At which pressure does the lattice parameter a of Sr2Ti3PbO9 (P4/mmm) reach 3.93 Å, within 0.01 Å? PBE calculations in VASP answer this. Only 0, 4, 8 and 16 GPa are available as settings for the runs.

At 0 GPa, the first calculation yields 3.95 Å. The current result is too high. We use the fact that pressure usually shortens the lattice parameters and choose 4 GPa as the next setting. This run gives 3.92 Å. With this run the target 3.93 Å is met within the tolerance. The search is complete after two runs. Interpolating between the runs, exactly 3.93 Å would occur at about 2.67 GPa.